We want the biaxial strain in the (0001) plane at which the volume per atom of In4TeSeS2 (P3m1) reaches 28.48 Å³, within 0.10 Å³, and we find it with MACE-MPA-0+D3(BJ) calculations in MACE. The settings we can actually compute are -3, -1.5, 0, +1.5 and +3 %, and that is the full list.

Our first try is at 0 %, and it comes out at 29.84 Å³. Right now we are too high. Here the physics helps: stretching a crystal usually gives it more volume. That points us to -3 %, which gives 28.55 Å³. Close enough: the result sits within the tolerance, so the search ends here.